## Screening crystals that contain hafnium by formation energy

Among 11 crystals that contain hafnium, one with a formation energy of -2.3173 eV/atom, within 0.0700 eV/atom, is wanted. The calculations are done with PBEsol in VASP 6.6.1, candidate by candidate.

We start from the mean nearest-neighbour distance of each candidate, which earlier calculations have already provided:

| candidate | mean nearest-neighbour distance (Å) |
|---|---|
| HfTiSiN (R3m) | 2.2665 |
| ZrHf3N4 (Pm-3m) | 2.2533 |
| HfSi2C3 (I-4m2) | 1.9503 |
| Hf3C2N (Immm) | 2.2783 |
| Hf2GeO6 (C222) | 1.8258 |
| NaHf2FeO6 (I-42m) | 2.1055 |
| HfTe2 (Fd-3m) | 2.8651 |
| HfNiSi (half-Heusler) | 2.4770 |
| HfGa4O8 (C2/m) | 1.8943 |
| Ca2Hf2GeCl5 (Immm) | 2.6330 |
| Hf2Ge (I4/mcm) | 2.7420 |

For crystals that contain hafnium, a larger mean nearest-neighbour distance has mostly gone together with a higher formation energy in earlier results, and this helps us decide which candidate to try.

The search starts with Hf2GeO6, which gives -2.7672 eV/atom. Since the result is below the target, we look for a larger mean nearest-neighbour distance. HfSi2C3, at 1.9503 Å, gives -0.0530 eV/atom. The linear estimate from the last two results is a mean nearest-neighbour distance of about 1.8464 Å. The closest remaining candidate is HfGa4O8, with 1.8943 Å, and it yields -2.3356 eV/atom. This result meets the tolerance, so this crystal is the one we wanted.